Which of 9 crystals of three elements has a Young's modulus of 58.48 GPa, within 8.00 GPa? The Young's modulus is calculated with PET-OMAD-S in UPET 0.3.1, one candidate at a time.

Each candidate's volume per atom is known from earlier work of this kind and is shown in the following table.

```
candidate     structure  volume per atom (Å³)
Mg2AsI              R3m                31.157
ZrSn3O8             R-3                11.266
Ta2SiC           P4/mmm                13.796
In2AsP            I-42d                26.769
Ca2SeS           P4/mmm                23.801
CuAu3Sn2           Immm                18.766
YRh3C             Pm-3m                13.975
LiZnAs     half-Heusler                16.931
HfTa5C6           P-3m1                11.123
```

Among crystals of three elements, previous calculations indicate that a larger volume per atom usually goes with a lower Young's modulus. This trend informs which candidate to examine next.

The first candidate is YRh3C, whose Young's modulus comes out as 212.02 GPa. The result exceeds the target, and the search turns to a larger volume per atom. The choice is Ca2SeS, at 23.801 Å³, which yields 88.65 GPa. The target should lie near a volume per atom of 26.204 Å³, by a straight line through the last two results. In2AsP has 26.769 Å³, the nearest value left. The calculation gives 74.01 GPa. Linear estimation gives a volume per atom of about 29.917 Å³ for the target. Among the candidates left, Mg2AsI lies nearest at 31.157 Å³, and its result is 24.63 GPa. The search ends without a candidate to propose. Its guiding rule and the values computed so far narrow the volume per atom of the desired crystal to the range from 26.769 Å³ to 31.157 Å³, and no candidate left untried falls inside it. Of the crystals examined, In2AsP came closest, at 74.01 GPa.